Finding a crystal with a chosen volume per atom among crystals that contain zinc

Among 14 crystals that contain zinc, one is sought whose volume per atom is 24.4 Å³ within 0.8 Å³. Calculations with PBEsol in GPAW are run on one candidate after another. The mean atomic mass of every candidate is already known and listed below.

```
candidate	structure	mean atomic mass (u)
VZn2BAs4	I-4	61.5
ZnNi2Ge	Heusler	63.8
Zn2C	antifluorite	47.6
ZnAl	Cm	46.2
ZnSn2Pb3Te6	P4mm	140.8
Zn2CdGeSn2O8	C2/m	48.7
ZnAu2SiS4	I-4	77.0
ZnCuS2	P3m1	48.3
NaLi5ZnGa2	Cm	29.2
ZnSn5BiAsP2	Amm2	100.5
ZnNi	R-3m	62.0
MgZnTe2	P6_3mc	86.2
ZnNiAs2Te2	Pmn2_1	88.2
Zn2AlCuS4	I-42m	43.7
```

In earlier results for crystals that contain zinc, the volume per atom was mostly larger where the mean atomic mass was higher. This helps decide which candidate to try. We start with NaLi5ZnGa2 and get 18.9 Å³. Since the result is too low, we turn to ZnCuS2, which has a higher mean atomic mass (48.3 u). It gives 18.1 Å³. ZnCuS2 went the wrong way, which shows that the mean atomic mass alone does not settle it. Since the result is too low, we turn to ZnAu2SiS4, which has a higher mean atomic mass (77.0 u). It gives 20.1 Å³. The linear estimate is a mean atomic mass of about 138.7 u. ZnSn2Pb3Te6, whose mean atomic mass is 140.8 u, comes nearest and gives 30.9 Å³. Drawing a straight line through the last two results, the target should lie near a mean atomic mass of 102.4 u. The closest remaining candidate is ZnSn5BiAsP2 (100.5 u), which gave 25.7 Å³. By a linear estimate, the target needs a mean atomic mass of about 90.4 u. Among the remaining crystals, ZnNiAs2Te2 is closest at 88.2 u. Its result is 24.3 Å³. This is the crystal we were looking for, so the search stops here.